Goal: the pressure at which the minimum direct gap of SiCO4 (C222_1) reaches 7.507 eV, within 0.030 eV. Calculations use r2SCAN+D4 in VASP 6.6.1. Geometry relaxation was done separately, using PBE. Calculations can be done for 0, 5, 10 and 15 GPa and for no other settings.

Run 1, at 0 GPa: 6.963 eV. Run one was at an extreme setting. The value was below the target. Only one direction is left to search. 5 GPa was tried next. Result: 7.271 eV.

By a straight line through the last two results, the target lies near 8.8 GPa. 10 GPa is the closest setting available. It yields 7.500 eV. This lies within the tolerance. The search ends.